An ionisation energy of 6.60 eV, within 0.10 eV, is the target. The 10 candidates are films with (001) faces that contain oxygen, and each is calculated individually with PBE in VASP. The candidates are listed below together with their mean nearest-neighbour distance. Each value is taken from earlier calculations.

\begin{tabular}{lrrr}
\hline
candidate & crystal structure & film & mean nearest-neighbour distance (Å) \\
\hline
SiO2(001) & P4\_12\_12 & 12.4 Å & 1.604 \\
NaTaO3(001) & Pnma & 8.3 Å & 2.015 \\
MgWO4(001) & P2/c & 7.5 Å & 1.859 \\
TiO2(001) & P2\_1/c & 5.0 Å & 1.822 \\
NaGdO2(001) & I4\_1/amd & 10.6 Å & 2.303 \\
CdSnO3(001) & C2/m & 21.6 Å & 2.083 \\
TaAlO4(001) & C2/m & 6.2 Å & 1.878 \\
Y2ZrCdO6(001) & P2\_1/c & 5.8 Å & 2.070 \\
GeSnO4(001) & I4\_1/a & 5.5 Å & 1.853 \\
Y2HfO5(001) & Cmcm & 16.3 Å & 2.106 \\
\hline
\end{tabular}

Earlier results for films with (001) faces that contain oxygen show that those with a larger mean nearest-neighbour distance mostly have a lower ionisation energy. This guides the choice of candidates.

1. The first calculation is for NaTaO3(001). It yields an ionisation energy of 6.10 eV.
2. Being below the target, this calls for a candidate with a smaller mean nearest-neighbour distance. MgWO4(001), at 1.859 Å, gives 6.93 eV.
3. A straight line through the last two results puts the target at a mean nearest-neighbour distance of about 1.921 Å. Of the crystals left, TaAlO4(001) comes nearest (1.878 Å) and gives 6.80 eV.

The three runs did not yield a crystal that meets the target of 6.60 eV. On the basis of the results and the search rule, such a crystal would have a mean nearest-neighbour distance between 1.878 Å and 2.015 Å. There is no remaining candidate in that range. The closest value obtained was 6.80 eV, for TaAlO4(001).